This entry records a search among 8 crystals of space group P6_3/mmc that contain lead for one with a maximum zone-centre phonon frequency without LO shift of 294 cm⁻¹, to within 30 cm⁻¹. Candidates are calculated one after another using PBEsol in the unnamed plane-wave code.

The candidates and their volume per atom, as obtained in earlier calculations, are as follows.

| candidate | volume per atom (Å³) |
|---|---|
| ZnSiPb | 20.9 |
| Pb3BPO3 | 17.8 |
| LiGePb | 22.0 |
| PbTiO3 | 12.5 |
| Nb2PbC | 16.1 |
| Li2SiPb | 21.7 |
| Mg2SiPb | 24.4 |
| InSiPb | 23.9 |

Earlier results for crystals of space group P6_3/mmc that contain lead show that those with a larger volume per atom mostly have a lower maximum zone-centre phonon frequency without LO shift. This trend guides the choice of candidates here.

First, InSiPb was calculated, giving 152 cm⁻¹. The result falls short of the target. The next candidate is therefore LiGePb, whose volume per atom is smaller at 22.0 Å³. Its result was 291 cm⁻¹. The result matches the target of 294 cm⁻¹, so this is the crystal that was looked for. The search took two runs.